The question is which of 14 crystals of space group R3m has a basal-plane thermal expansion coefficient at 300 K of 6.65 ×10⁻⁶/K, within 0.20 ×10⁻⁶/K. We calculate the basal-plane thermal expansion coefficient at 300 K for one candidate at a time, with PBEsol in Quantum ESPRESSO.

The table below lists the shear modulus of each candidate, known from earlier calculations.

```
candidate  shear modulus (GPa)
AlBN2                   141.51
GaInN2                   70.04
AlN                     119.56
GeTe                     33.49
ZnBeS2                   45.02
AlBAsN                  104.08
InAlN2                   74.82
BaTiO3                   58.01
AlBPN                   116.38
MgGeN2                   69.66
GaAlAs2                  41.23
AlBP2                    72.19
GaBAs2                   64.73
AlBAs2                   59.87
```

The choice is guided by earlier results for crystals of space group R3m. In those, crystals with a higher shear modulus mostly show a smaller basal-plane thermal expansion coefficient at 300 K.

For BaTiO3, the first candidate, the basal-plane thermal expansion coefficient at 300 K is 8.28 ×10⁻⁶/K. Since we are above the target, we move to a higher shear modulus. InAlN2, at 74.82 GPa, gives 4.35 ×10⁻⁶/K. A straight line through the last two results puts the target at a shear modulus of about 64.98 GPa. Of the remaining candidates, GaBAs2 (64.73 GPa) comes nearest. It gives 6.56 ×10⁻⁶/K. Hence this crystal is the one we set out to find, and the search ends.